The aim is to find the pressure at which the volume per atom of BaSrZrHfO6 (P2/m) reaches 14.24 Å³, within 0.03 Å³. This is determined by calculations with MACE-MPA-0+D3(BJ) in MACE. Runs can be performed at 0, 2, 4, 6 and 8 GPa, and at no other setting.

The first run, at 0 GPa, gives 14.49 Å³. It is known that pressure lowers the volume per atom. As the value was too high, the search moved to 4 GPa, and the result was 14.13 Å³. Linear estimation from the last two runs places the target near 2.8 GPa. The closest available setting, 2 GPa, gives 14.30 Å³. The target of 14.24 Å³ falls between the results for 2 GPa and 4 GPa, which are neighbouring settings. Both results miss it by more than the tolerance. The nearest is 2 GPa, which gives 14.30 Å³. On a straight line between the two, the target corresponds to roughly 2.7 GPa.